At which pressure does the mean nearest-neighbour distance of TiCo3Ru3Mo (P4mm) come to 2.542 Å, within 0.001 Å? To answer this, PET-MAD-S 1.6 calculations are run in UPET 0.3.1 at several settings. The set of settings for which runs can be carried out is fixed to 0, 2, 4 and 6 GPa.

A first run is made at 0 GPa. It gives 2.550 Å.

The current result is too high. Since pressure usually brings the atoms closer together, the next setting is chosen on the side that corrects this, which is 2 GPa. It gives 2.543 Å. That is close enough to the target of 2.542 Å, and the search stops after two runs.